The aim was a lattice parameter c of 2.9479 Å for NbN (WC type), to within 0.0100 Å, by adjusting the share of Nb replaced by Bi. The calculations used PBEsol in VASP 6.6.1. Please keep in mind that only 0, 5.56, 12.5 and 25 % can be computed. Intermediate settings are not accessible.

At 25 %, the calculation gives 2.9827 Å. An extreme setting was used first, and the value it produced is too high. The remaining options are all on one side, so the next run is at 5.56 %, with the result 2.8861 Å. Linearly, the target would be reached at about 18.0 %. The nearest setting available is 12.5 %, and it yields 2.9188 Å. This concludes the search without success. The results for 12.5 % and 25 % lie on either side of the target of 2.9479 Å, and no setting exists between them, but both miss the tolerance. Closest is 12.5 %, which gives 2.9188 Å. Linear interpolation puts the target at approximately 18.2 %.